Finding the biaxial strain in its plane that gives Zr4Se3S5 (single layer) the right band gap

At what biaxial strain in its plane does Zr4Se3S5 (single layer) arrive at a band gap of 0.80 eV, give or take 0.02 eV? The search below answers this with RPBE calculations in GPAW. The structures themselves were not optimized in this step but had already been relaxed with PBEsol. Because runs can only be performed at 0, +0.8, +1.6 and +3.2 %, the question comes down to choosing among these settings.

The first run, at 0 %, gives 0.59 eV.

The search began at the edge of the range, where the result turned out too low. That narrowed the options to settings on one side only, and the following run, with +0.8 %, gives 0.70 eV.

A straight line through the last two runs reaches the target at about +1.53 %. The nearest available setting is +1.6 %, which gives 0.79 eV.

The result sits close enough to the target to count as a hit, and the search finishes after three runs.